The question was which of 10 crystals of space group P3m1 has an effective hole mass of 1.74 mₑ, within 0.09 mₑ. The effective hole mass had to be calculated with PBE in SIESTA for one candidate at a time.

As a starting point, here are the minimum direct gaps of the candidates from earlier calculations.

```
candidate	minimum direct gap (eV)
Zn5HgTe6	0.512
Mg2Cd2HgTe5	0.636
ZnCd3Hg2Te6	0.304
MgZnSnO3	1.218
ScGaN2	2.156
GaBP2	0.961
ZnSnTeSe	0.948
Mg3CdSe2S2	2.177
Mg3ZnHg2Te6	0.759
ZnCd3Se4	0.735
```

For crystals of space group P3m1, earlier results indicate that the effective hole mass is mostly larger where the minimum direct gap is larger. The choice of candidates followed this.

The first calculation, for ZnCd3Hg2Te6, gave 0.09 mₑ.

To bring the value up, the next crystal needed a larger minimum direct gap. I took Mg3ZnHg2Te6, with 0.759 eV, and the result was 0.27 mₑ.

Since this falls short of the target, I turned to a crystal with a larger minimum direct gap, namely MgZnSnO3 (1.218 eV), and obtained 7.94 mₑ.

The last two results, taken on a straight line, point to a minimum direct gap of about 0.847 eV. With 0.948 eV, ZnSnTeSe comes nearest of the remaining candidates, and its result was 0.31 mₑ.

On a straight line through the two latest results, the target corresponds to a minimum direct gap of about 0.999 eV. Among the remaining crystals, GaBP2 is closest at 0.961 eV. It gave 0.33 mₑ.

I regret that the search ended without finding a crystal that meets the requirement. By the rule that guided it and by the results obtained, the minimum direct gap of the wanted crystal should fall between 0.961 eV and 1.218 eV. No untried candidate lies in that interval. Of all the crystals computed, GaBP2 came closest, with 0.33 mₑ.